**A target effective hole mass among crystals that contain aluminium**

We seek, among 10 crystals that contain aluminium, a crystal whose effective hole mass equals 1.81 mₑ to within 0.07 mₑ. Each candidate is computed in turn with PBEsol in GPAW. All structures had previously been relaxed at the PBE level. The table below lists the band gap of each candidate, known from earlier calculations.

| candidate | structure | band gap (eV) |
|---|---|---|
| Al3Ga2InP6 | Cm | 1.437 |
| ScAl2Ga2N5 | P-1 | 2.087 |
| Al2Ga4SbAs2P3 | Cm | 0.600 |
| Al2Ga4As3P3 | Cm | 0.946 |
| BaTiAl2O6 | P4/mmm | 0.390 |
| YAl4N5 | I4/m | 2.372 |
| Al3Ga3In2N8 | Cm | 1.264 |
| Al4Ga3InAs2P6 | Cm | 1.236 |
| La2ScAlO6 | P-6m2 | 3.167 |
| LaLuAl2O6 | P-3m1 | 3.110 |

Within crystals that contain aluminium, previous results link a larger band gap mostly to a larger effective hole mass. The next candidate is chosen with this in mind.

We begin with Al2Ga4As3P3, obtaining 0.22 mₑ. A larger band gap is needed, and LaLuAl2O6 (3.110 eV) is calculated next, returning 1.86 mₑ. This crystal is the one sought, and the search ends after two runs.